### Finding the pressure that gives BaSe (rock salt) the wanted minimum direct gap

What we want is the pressure at which BaSe (rock salt) has a minimum direct gap of 2.04 eV, give or take 0.01 eV. To find it, we run PBE calculations in FLEUR. These calculations start from structures relaxed earlier with another method, namely PBEsol. Here the choice is fixed in advance: a run is possible at 0, 1, 2 and 4 GPa and at no other setting.

At 0 GPa, the first calculation comes out at 2.14 eV.

Look at where we started: an end of the range, and the value was already too high. Only one direction is left, so we go to 2 GPa, which gives 2.03 eV.

Here the result is inside the tolerance, and the search is done after two runs.

To get exactly 2.04 eV, interpolation between the runs suggests about 1.82 GPa.